Calculations with r2SCAN, run in the unnamed plane-wave code, are used to find the biaxial strain in the (111) plane that gives Ba2YNbO6 (Fm-3m) a maximum zone-centre phonon frequency without LO shift of 794 cm⁻¹ within 1 cm⁻¹. The available settings are limited to -0.5, 0, +0.5 and +1 %, and no runs can be made at other values.

The initial run at 0 % gives a value of 808 cm⁻¹.

As the value is above the target and one run cannot show the direction, the next run is at -0.5 %. The result is 814 cm⁻¹.

By a linear estimate from the last two runs, the target lies near +1.17 %. The closest available setting, +1 %, gives 795 cm⁻¹.

The target is 794 cm⁻¹, and this result falls within the tolerance. The search ends after three runs.